Which of the crystals of space group P-4m2 that contain oxygen has the wanted maximum zone-centre phonon frequency without LO shift

Here is a search problem. Which of these 9 crystals of space group P-4m2 that contain oxygen has a maximum zone-centre phonon frequency without LO shift of 619.8 cm⁻¹ to within 10.0 cm⁻¹? We answer it with SevenNet at the SevenNet-0 level, one candidate after another.

Here is the bulk modulus of each candidate, taken from earlier calculations.

| candidate | bulk modulus (GPa) |
|---|---|
| Rb3K3Cu2O2 | 18.63 |
| Hf3WO8 | 157.42 |
| ZnCuO2 | 135.60 |
| Zr2HfNbO8 | 158.28 |
| ZnCdO2 | 112.59 |
| ZrHfNb2O8 | 145.07 |
| Rb3K3Ag2O2 | 19.37 |
| MgZnO2 | 120.56 |
| Zr2HfMoO8 | 171.33 |

Among crystals of space group P-4m2 that contain oxygen, a higher bulk modulus has mostly gone with a higher maximum zone-centre phonon frequency without LO shift in earlier results, which tells us where to look. Our first calculation is for ZrHfNb2O8, and it gives a maximum zone-centre phonon frequency without LO shift of 544.6 cm⁻¹. This is too low, so a crystal with a higher bulk modulus is chosen next: Zr2HfMoO8, with a bulk modulus of 171.33 GPa. It gives 621.3 cm⁻¹. This crystal meets the target, and we have found it after two runs.